In this protocol the strain along [001] under uniaxial stress is varied until the Fermi velocity of MgIn (P4/mmm), calculated with PBE in VASP, matches 12.73 ×10⁵ m/s within 0.01 ×10⁵ m/s. Runs are available at -1.5, -1, -0.5 and 0 % and at no other setting.

The first run, at 0 %, gives 12.55 ×10⁵ m/s. The extreme setting used in the first run produced a value that was too low, which leaves only one side of the range open. The run with −0.5 % follows and gives 12.62 ×10⁵ m/s. A linear estimate based on the two latest runs puts the target near −1.29 %. Running at −1.5 %, the nearest available setting, we obtain 12.72 ×10⁵ m/s. Since this falls inside the tolerance, the search ends, after three runs in total.